## A target density of states near the Fermi level among crystals that contain ruthenium

We searched 9 crystals that contain ruthenium for one with a density of states near the Fermi level of 0.74 states/eV per atom, within 0.05 states/eV per atom, computing the density of states near the Fermi level of each candidate in turn with WC in FLEUR MaX-R8.1. All structures were relaxed with LDA before these calculations. For each candidate the mean atomic mass was known beforehand, as the table shows.

```
candidate         mean atomic mass (u)
AlRu (CsCl type)                 64.03
TaMnAlRu (F-43m)                 90.98
CuRu7 (P4/mmm)                   96.38
NiRu7 (P4/mmm)                   95.77
Ti5AlRuC3 (R3m)                  40.34
Al2CoRu (P4/mmm)                 53.49
VRu (CsCl type)                  76.01
RuWN2 (Pmm2)                     78.23
RuSi2 (fluorite)                 52.41
```

For crystals that contain ruthenium, earlier results show a higher density of states near the Fermi level mostly where the mean atomic mass is higher, so this trend guides the search. The first candidate is CuRu7, whose density of states near the Fermi level comes out as 1.72 states/eV per atom. The result exceeds the target, so the next choice was AlRu, with its lower mean atomic mass of 64.03 u. It gives 0.77 states/eV per atom. This lies within the tolerance around the target of 0.74 states/eV per atom, so this crystal is the one sought, found after two runs.